Problem: for ZrNbO4 (P4/mmm), which strain along [110] under uniaxial stress brings the mean nearest-neighbour distance to 2.213 Å within 0.001 Å? Each trial is a MACE-MPA-0 calculation in MACE. The available settings are limited to 0, +1.2, +2.4 and +3.6 %.

The first run, at 0 %, gives 2.196 Å. The value is too low. We know that stretching a crystal usually moves its atoms apart, so +1.2 % is the setting to try, and it yields 2.202 Å. A linear estimate gives about +3.4 %. The nearest setting that can be run is +3.6 %. It gives 2.213 Å. Close enough to 2.213 Å, within the tolerance. Done.

The complete sequence of runs is given in the table that follows.

| strain (%) | mean nearest-neighbour distance (Å) |
|---|---|
| 0 | 2.196 |
| 1.2 | 2.202 |
| 3.6 | 2.213 |